We look for the biaxial strain in the (001) plane at which the mean nearest-neighbour distance of InP (zinc blende) reaches 2.5065 Å, within 0.0020 Å, using LDA in CP2K 2026.2. The available settings are -4.5, -3, -1.5 and 0 %, and runs are limited to these.

The first run, at 0 %, gives 2.5289 Å. So far the result is too high. Given that stretching a crystal usually moves its atoms apart, -1.5 % is the natural next step, and it gives 2.5179 Å. Next, a linear estimate: about -3.1 %. The nearest available setting is -3 %, and it gives 2.5071 Å. The target of 2.5065 Å is thus met within the tolerance after three runs.

For reference, all runs appear in the following table in order of execution.

| strain (%) | mean nearest-neighbour distance (Å) |
|---|---|
| 0 | 2.5289 |
| -1.5 | 2.5179 |
| -3 | 2.5071 |